## Young's modulus of crystals that contain selenium: screening for a target value

Target: Young's modulus of 60.7 GPa, within 2.0 GPa, among 10 crystals that contain selenium. Method Stillinger-Weber, program LAMMPS 22 Jul 2025, one candidate per run. For reference, the mean nearest-neighbour distance of each candidate, known from previous calculations, is tabulated here.

| candidate | structure | mean nearest-neighbour distance (Å) |
|---|---|---|
| Zn3Cd3Te2Se2S2 | Pm | 2.489 |
| Zn3Hg3TeSe2S3 | P31m | 2.446 |
| Hg5Te4Se | I-4m2 | 2.753 |
| Zn2Cd2HgSeS4 | Cm | 2.436 |
| Hg7Se2S5 | R3m | 2.551 |
| Cd6SeS5 | P3m1 | 2.531 |
| Cd7Se3S4 | R3m | 2.547 |
| Zn6Te5Se | P3m1 | 2.590 |
| Zn2Hg3Te4Se | Imm2 | 2.641 |
| Zn5HgTe3Se3 | P3m1 | 2.530 |

Among crystals that contain selenium, earlier results indicate that a larger mean nearest-neighbour distance mostly goes with a lower Young's modulus. The choice of candidates was guided by this. Zn2Cd2HgSeS4 is calculated first: 87.8 GPa. To bring the value down, Zn6Te5Se is calculated (mean nearest-neighbour distance 2.590 Å, larger): 61.9 GPa. This result meets the target of 60.7 GPa, so the crystal sought has been found, after two runs.